Band gap of MgC2 (rutile) as a function of biaxial strain in the (110) plane

We determine, with HSE06 calculations in VASP 6.6.1, the biaxial strain in the (110) plane that brings the band gap of MgC2 (rutile) to 3.89 eV within 0.01 eV. The structures used here had been relaxed with r2SCAN in a previous step. Calculations are available only at -0.8, 0, +0.8 and +1.6 %.

At -0.8 %, the first run yields 3.73 eV. With the extreme setting already giving too low a value, only settings in one direction are left to test. Next is 0 %, with a result of 3.79 eV.

A linear estimate from the last two runs places the target near +1.33 %. The closest setting that can be run is +1.6 %, and it gives 3.89 eV. With this result inside the tolerance, the search is complete after three runs.